The aim here is a mean nearest-neighbour distance of 1.5073 Å for BN (wurtzite), to within 0.0020 Å, by adjusting the thickness of a film with (11-20) faces. Each trial is a calculation with PBEsol in GPAW. The calculations can only be carried out at a fixed set of settings, namely 5.1, 6.4, 7.6 and 8.9 Å.

Starting at 5.1 Å, the calculation returns 1.4625 Å. The first run already used a setting at one end of the available range, and its result came out too low. That leaves only settings on one side to try, so the next run uses 6.4 Å. It gives 1.4900 Å. Continuing in the same direction, to 8.9 Å, gives 1.5062 Å, since the previous step had not gone far enough. The value now falls within the accepted range around the target, so the search is complete after three runs.

Taken together, the runs described above look like this, listed in the order they were performed.

```
thickness (Å)  mean nearest-neighbour distance (Å)
5.1                                         1.4625
6.4                                         1.4900
8.9                                         1.5062
```